The task: find the share of Ti replaced by Hf at which TiB2 (P6/mmm) has a lattice parameter a of 3.1270 Å, within 0.0050 Å. We use PBEsol in VASP 6.6.1 for each run. Keep the available settings in mind. They are 0, 25, 50, 75 and 100 %, and nothing in between.

At 0 %, the first run gives 3.0184 Å.

Since the first setting was at the end of the list and gave a value that is too low, the remaining settings all lie on one side. We take 25 %. The result is 3.0479 Å.

The linear estimate from the last two runs is about 92 %. The nearest setting is 100 %. There we get 3.1256 Å.

That falls within the tolerance. We are done after three runs.